This record addresses the following question: at which biaxial strain in the (111) plane does the band gap of SiC2N4 (Pn-3m) reach 4.198 eV, within 0.005 eV? The answer is determined by calculations with LDA in GPAW 26.7.0 with local orbitals. All calculations start from structures previously relaxed with HSE06. Calculations are available only at the following settings: 0, +1.2, +2.4 and +3.6 %.

The search begins at 0 %, where the result is 4.229 eV. The search began at the end of the range of settings. That result exceeded the target, which leaves settings in only one direction. Accordingly, +2.4 % followed, with a result of 4.197 eV. The search therefore ends, having required two runs in total.